For NaMnH3 (cubic perovskite), the biaxial strain in the (111) plane was sought at which the calculated volume per atom equals 9.973 Å³ within 0.020 Å³. All runs used PBEsol in VASP. Runs are restricted to -1.5, -0.75, 0, +0.75 and +1.5 %.

At +1.5 %, the initial value is 10.290 Å³. So far the result is too high, and stretching a crystal usually gives it more volume. The search therefore moves to +0.75 %, where the value is 10.180 Å³. Next, −0.75 % is chosen as the available setting nearest to −0.66 %, where a straight line through the last two results meets the target. It gives 9.965 Å³. Thus −0.75 % is the setting sought, with 9.965 Å³, reached in three runs.

All runs described above are listed below in the order in which they were made.

| strain (%) | volume per atom (Å³) |
|---|---|
| 1.5 | 10.290 |
| 0.75 | 10.180 |
| −0.75 | 9.965 |